At which strain along [11-20] under uniaxial stress does the mean nearest-neighbour distance of CoNiCu (P3m1) come to 2.4725 Å, within 0.0010 Å? We answer this with PBE calculations in VASP 6.6.1. Calculations are available only at -2.4, -1.6, -0.8 and 0 %.

Starting at -2.4 %, we obtain 2.4433 Å.
The value so far is too low. Since stretching a crystal usually moves its atoms apart, the next run used -0.8 %, which gave 2.4657 Å.
A straight line through the two most recent points meets the target near -0.31 %. The run at 0 %, the nearest possible setting, yields 2.4730 Å.
The result meets the target of 2.4725 Å within the tolerance, ending the search after three runs.

The table below lists every run described above, in chronological order.

| strain (%) | mean nearest-neighbour distance (Å) |
|---|---|
| -2.4 | 2.4433 |
| -0.8 | 2.4657 |
| 0 | 2.4730 |